### Choosing a crystal with a set mean nearest-neighbour distance from a group of crystals that contain gallium

The task was to find which of 13 crystals that contain gallium had a mean nearest-neighbour distance of 2.61 Å, within 0.02 Å. The mean nearest-neighbour distance was calculated with r2SCAN+D3(BJ) in VASP for one candidate at a time.

Before the search began, the mean atomic mass of each candidate was known. It is given below.

```
candidate     structure  mean atomic mass (u)
GaSe             I4/mmm                 74.35
GaIn3S4              Pm                 67.80
GaInSeS              Cm                 73.89
GaSb3Te2SeS3         Cm                 86.54
Ga3Tl3TeSe5          Cm                112.06
Ga8Se7S              Pm                 71.42
GaAlN2             Cmmm                 31.18
Ga3As2P            Imm2                 65.00
Al2GaInP4          P3m1                 45.30
ZnGa2S4             I-4                 47.58
Al4GaAs3N2        I-4m2                 43.04
GaIn5Te3Se3          Cm                105.29
AlGaIn2As4         Pmm2                 78.25
```

For crystals that contain gallium, earlier results had shown that a higher mean atomic mass mostly went with a larger mean nearest-neighbour distance. The next candidate was chosen with this in mind.

The first calculation was for GaInSeS, and the result was 2.44 Å. Since the result was below the target, I moved to a higher mean atomic mass and took GaSb3Te2SeS3 (86.54 u). This gave 2.62 Å. This was the crystal that was being looked for, so the search ended.